**Finding the pressure that gives TaNb2VO10 (Pm) a chosen mean nearest-neighbour distance**

At which pressure does the mean nearest-neighbour distance of TaNb2VO10 (Pm) reach 1.808 Å, within 0.001 Å? This section answers the question with PET-MAD-S 1.6 calculations in UPET 0.3.1. The set of allowed settings is limited to 0, 4, 8 and 12 GPa.

The first run, at 0 GPa, gives 1.816 Å.

We know that pressure usually brings the atoms closer together. With the current value too high, this points to 8 GPa as the next setting, which gives 1.808 Å. That is close enough to 1.808 Å, and no further runs are needed.